Goal: among 9 crystals that contain indium, find one with a band gap of 1.34 eV (tolerance 0.10 eV). Each candidate is calculated separately in VASP at the r2SCAN level. Geometries come from an earlier relaxation with LDA. Listed below is the mean atomic mass of every candidate, known in advance.

```
candidate,mean atomic mass (u)
ScInN2 (Pna2_1),47
LaScAlInO6 (R3),42
Sc2InN3 (P3m1),41
AlIn3B2N6 (P31m),40
Ga3In2AuSb6 (P3m1),114
Al5InSb6 (P31m),82
Ga4InN5 (R3m),46
ScIn5N6 (P31m),59
InCuAg (P3m1),95
```

Earlier results for crystals that contain indium show that those with a higher mean atomic mass mostly have a smaller band gap. This guides the choice. The first calculation, for InCuAg, gives 0.00 eV. The result is below target. Next comes ScInN2, whose mean atomic mass is lower at 47 u, and it gives 2.53 eV. To bring the value down, Al5InSb6 is chosen (mean atomic mass 82 u, higher). Result: 1.24 eV. That matches. Search done after three runs.